Biaxial strain in the (001) plane as a control parameter for the volume per atom of WSi2 (I4/mmm)

The aim here is to find the biaxial strain in the (001) plane at which the volume per atom of WSi2 (I4/mmm) equals 13.505 Å³ to within 0.020 Å³. The calculations use MACE-MPA-0 as implemented in MACE. Calculations are available only at -2.4, -1.6, -0.8 and 0 %.

The initial run is made at -0.8 % and gives 13.348 Å³. So far the value is too low. It is known that stretching a crystal usually gives it more volume. The next run accordingly used 0 % and obtained 13.510 Å³. The result is close enough to 13.505 Å³ to lie within the tolerance, so the search stops here. By interpolation between the runs, the setting for exactly 13.505 Å³ is about -0.025 %.